Here's the question. At what isotropic strain does the volume per atom of CuAu (P4/mmm) reach 13.54 Å³, within 0.08 Å³? We answer it with PBEsol calculations in the unnamed code. The choices are -3, -2.5, -2, -1.5, -1, -0.5, 0, +0.5, +1, +1.5, +2, +2.5 and +3 %. Those are the only settings we can run.

We start at -3 %. That gives 12.97 Å³. So far the value is too low. We know that a stretched lattice has more volume per atom. So the next setting is -2.5 %. It gives 13.17 Å³. Put a straight line through those two points. The target sits at roughly -1.57 %. We run -1.5 %, the nearest setting, and get 13.58 Å³. That is close enough to 13.54 Å³. The search is done after three runs.